### Looking for the right minimum direct gap among crystals of space group R3

Out of 12 crystals of space group R3, which one has a minimum direct gap of 2.36 eV, within 0.20 eV? We calculate minimum direct gap one candidate at a time with LDA in GPAW. Before any of this, the crystal structures were relaxed using PBEsol.

We start from the mean atomic mass of each candidate, which is already known:

<table>
<tr><th>candidate</th><th>mean atomic mass (u)</th></tr>
<tr><td>YAl3O6</td><td>27</td></tr>
<tr><td>KLiTaNbS6</td><td>51</td></tr>
<tr><td>Ga3InO6</td><td>42</td></tr>
<tr><td>ZnCdGeSnO6</td><td>47</td></tr>
<tr><td>MgZnGe2O6</td><td>33</td></tr>
<tr><td>KLiTaNbSe6</td><td>79</td></tr>
<tr><td>LaAlBi2O6</td><td>68</td></tr>
<tr><td>Sc2AlGaSe6</td><td>66</td></tr>
<tr><td>Ru4Si3Ge</td><td>70</td></tr>
<tr><td>KLiTa2O6</td><td>50</td></tr>
<tr><td>Mg2TiSnO6</td><td>31</td></tr>
<tr><td>LuAl3O6</td><td>35</td></tr>
</table>

Here's a helpful pattern: among crystals of space group R3, the mean atomic mass and the minimum direct gap tend to move in opposite directions. A higher mean atomic mass mostly means a smaller minimum direct gap. First up is Mg2TiSnO6: 3.15 eV. The value being too high, the search turns to Ga3InO6, which has a higher mean atomic mass (42 u). Its calculated value is 2.27 eV. So this is the crystal we were looking for.